Solution: a crystal among crystals of space group Imm2 with a set volume per atom

We search 11 crystals of space group Imm2 for a volume per atom of 20.267 Å³, allowing 0.800 Å³. The candidates are calculated one after another with PBE, using Quantum ESPRESSO.

Below, each candidate is listed with its mean atomic mass, which is known beforehand.

| candidate | mean atomic mass (u) |
|---|---|
| ZrHf2CN2 | 81 |
| ZnCd4Te5 | 115 |
| LuScTa2O8 | 59 |
| CoNiCu | 60 |
| ZnCd4Se5 | 91 |
| ZnCd4S5 | 68 |
| HfTa2Nb2C5 | 79 |
| Si2GeSn3 | 81 |
| In3SbAsP | 95 |
| Pb3SeS2 | 127 |
| MnGe3Se2S2 | 62 |

In crystals of space group Imm2, as earlier results show, the volume per atom is mostly larger where the mean atomic mass is higher. This points to which candidate to take. Our first choice is ZnCd4Se5, and its volume per atom is 28.462 Å³. Too high. A lower mean atomic mass should help, so the next candidate is ZnCd4S5, with a mean atomic mass of 68 u. It gives 24.835 Å³. Since the value is too high, we choose CoNiCu, whose mean atomic mass is lower, at 60 u. Its result is 11.217 Å³. From a straight line through the two latest results, we expect the target near a mean atomic mass of 65 u. The nearest remaining candidate is MnGe3Se2S2, with 62 u, which gives 20.781 Å³. Its value matches the target of 20.267 Å³ within the tolerance, and the search stops after four runs.